# Biaxial strain in the (001) plane as a control on the band gap of MgSb2O6 (P4_2/mnm)

We want the band gap of MgSb2O6 (P4_2/mnm) at 3.21 eV, within 0.02 eV. Calculations with GLLB-SC in GPAW tell us which biaxial strain in the (001) plane achieves this. The structures come from an earlier relaxation with PBE. Here the calculation accepts only a few settings, namely -1.5, 0, +1.5 and +3 %.

Our first setting is 0 %. It gives 3.07 eV.

That is too low, and one run does not show which way to go, so we try +1.5 %. It gives 2.91 eV.

If we draw a straight line through the last two results, it hits the target near -1.3 %. At -1.5 %, the nearest setting, we obtain 3.22 eV.

That value lies close enough to the target, 3.21 eV, and we stop after three runs.